Calculations with PBE, performed in ABINIT, are used to determine the share of Nb replaced by In at which Nb (bcc) attains a lattice parameter a of 3.576 Å, within 0.010 Å. The setting can take only the values 0, 25, 50 and 75 %, and no others are available for calculation.

The search begins at 25 %, where the result is 3.361 Å. Since the value is too low and its dependence on the setting is not yet known, a further run is made at 75 %. It gives 3.579 Å. As this is within the tolerance of the target value, no further runs were made. The search required two runs. By interpolation between the calculated points, the setting for exactly 3.576 Å is about 74.3 %.